Ga2TeSe2 (P1): setting the volume per atom by means of the biaxial strain in the (001) plane

Which biaxial strain in the (001) plane brings the volume per atom of Ga2TeSe2 (P1) to 25.8 Å³, within 0.1 Å³, was established by successive SevenNet-l3i5+D3(BJ) calculations with SevenNet. Calculations are available only at -2.4, 0, +1.2 and +2.4 %, so the search is confined to these settings.

A first run at 0 % produces 26.8 Å³. Because stretching a crystal usually gives it more volume, a result that is too high points to the side of the range where −2.4 % lies, and the run at that setting gave 25.8 Å³. That result falls within the tolerance, which brought the search to an end.